At what pressure does the lattice parameter a of InCuO2 (P4mm) reach 3.9289 Å, to within 0.0040 Å? This is answered with a series of PBE calculations in VASP. Calculations can be carried out only at 0, 2, 4 and 8 GPa, so any answer is restricted to these settings.

At 2 GPa, the initial run yields 3.9747 Å.

Because pressure usually shortens the lattice parameters and the current value is too high, the workflow selects 4 GPa as the next setting. It returns 3.9551 Å.

The last two runs, joined by a straight line, point to about 6.7 GPa. Running at the nearest available setting, 8 GPa, gives 3.9297 Å.

With this value inside the tolerance, the workflow finishes.

All runs from this workflow are summarised in the following table, in order of execution.

| pressure (GPa) | a (Å) |
|---|---|
| 2 | 3.9747 |
| 4 | 3.9551 |
| 8 | 3.9297 |